At which shear strain between [1-100] and [0001] does Tl3SbTe3 (R3m) reach an effective hole mass of 0.50 mₑ, within 0.02 mₑ? We determine this by PW91 calculations with SIESTA 5.4.2. Structural relaxation was done beforehand, with PBE. No settings other than 0, +1.5, +3 and +4.5 % can be used for a run.

We start at +4.5 % and obtain 0.42 mₑ. Because the opening run was made at an extreme setting and already gave a value that is too low, the search can only move in one direction. We continue with +3 %, which yields 0.49 mₑ. Since this value is within the tolerance, we stop here, after two runs.